Searching crystals that contain oxygen for a wanted minimum direct gap

Our aim was to find a candidate among 14 crystals that contain oxygen with a minimum direct gap within 0.060 eV of 2.800 eV. The calculations were done one crystal at a time in SIESTA 5.4.2 with LDA+U. The geometries were relaxed first, using PBEsol, and then kept fixed for these calculations.

We already have the mean atomic mass for all candidates. It is given in the following table.

```
candidate           mean atomic mass (u)
ZrSiO4 (P2/c)                       30.6
TiO2 (Pbcn)                         26.6
BaZr2PbO6 (I4mm)                    62.3
NiCO3 (R-3c)                        23.7
BaSr2Ti3O9 (P-3m1)                  40.0
ZnSiO3 (R32)                        28.3
ZrTiO4 (I-4m2)                      33.8
HfTi2Pb3O9 (Pmm2)                   69.3
MgTiO3 (R-3)                        24.0
Li2TaSbO6 (R-3)                     41.3
BaSrHf2O6 (Fm-3m)                   67.8
HfTiO4 (Pmc2_1)                     48.4
TiSnPb2O6 (Pmm2)                    67.7
YVO4 (I4_1/amd)                     34.0
```

For crystals that contain oxygen, a higher mean atomic mass usually goes along with a smaller minimum direct gap, based on earlier results. This helped us choose the next candidate.

We started with BaZr2PbO6, which gives 3.228 eV. This is too high, so next we tried a crystal with a higher mean atomic mass: HfTi2Pb3O9, whose mean atomic mass is 69.3 u. It gives 2.747 eV. That is close enough, so this is the one.